Locating a target formation energy among crystals of space group P-6m2

Suppose we need a crystal with a formation energy of −0.534 eV/atom, within 0.060 eV/atom, from a set of 12 crystals of space group P-6m2. Calculations with PBEsol in VASP are done for one candidate after another. We begin from the mean nearest-neighbour distance of each candidate, known from earlier calculations and shown in the table below.

```
candidate    mean nearest-neighbour distance (Å)
Ca2Sc2As2C                                2.5690
ScMn6Si3Sn3                               2.5559
Y8BiSb3S6                                 2.7872
KIn6Ag4                                   2.9158
Sc2NiSnO6                                 1.9745
Lu3YZr4Hf8                                3.1259
TaW2CN2                                   2.1897
YNbSeN2                                   2.2117
BaAlGe                                    2.8551
CdGeAs4C2                                 2.4367
Na2SnPbO4                                 2.1717
TaNb2VN4                                  2.1647
```

Earlier results for crystals of space group P-6m2 show that those with a larger mean nearest-neighbour distance mostly have a higher formation energy. This guides the choice of the next candidate.

A first calculation for Sc2NiSnO6 yields a formation energy of −2.335 eV/atom. Being below the target, this points to a larger mean nearest-neighbour distance, so we try Y8BiSb3S6 at 2.7872 Å. It yields −1.539 eV/atom. The result is too low. Following the rule of thumb, we pick Lu3YZr4Hf8, which has a larger mean nearest-neighbour distance of 3.1259 Å, and obtain 0.045 eV/atom. The last two results, taken along a straight line, point to a mean nearest-neighbour distance of about 3.0021 Å. Among those left, KIn6Ag4 with 2.9158 Å is nearest, and it gives −0.098 eV/atom. This is too high, so we turn to a crystal with a smaller mean nearest-neighbour distance: BaAlGe, with 2.8551 Å. It gives −0.506 eV/atom. This is the crystal that was sought, so the search ends here.